Calculations with PET-OMAD-S+D3(BJ) in UPET 0.3.1 were made to find at which biaxial strain in the (001) plane the in-plane stress of WSeS (Cm) would come to -6.127 GPa, with a tolerance of 0.600 GPa. Calculations could be performed at -2, -1, +1 and +2 %, and at these settings alone.

The first run, at -1 %, gave -3.062 GPa.
The value obtained so far was too high. Since more stretching needs more tensile stress, the next run used -2 %, which gave -6.224 GPa.
The result was therefore close enough to the target of -6.127 GPa, and no further runs were made.